The question was at which strain along [11-20] under uniaxial stress the density of TiMoSe2S2 (P3m1) reaches 5.092 g/cm³, within 0.008 g/cm³. It was answered by calculations with r2SCAN+D3(BJ) in the unnamed plane-wave code. No runs can be made at settings other than -1.5, 0, +1.5 and +3 %.

The first run, at 0 %, gave 5.115 g/cm³. Because the result so far was too high and stretching a crystal usually lowers its density, +1.5 % was chosen next. It gave 5.074 g/cm³. The search ended without a suitable setting. The results for 0 % and +1.5 %, which are neighbours among the available settings, enclose the target of 5.092 g/cm³, yet both lie outside the tolerance. +1.5 % comes closest, at 5.074 g/cm³, and linear interpolation between the two gives about +0.8 % for the target.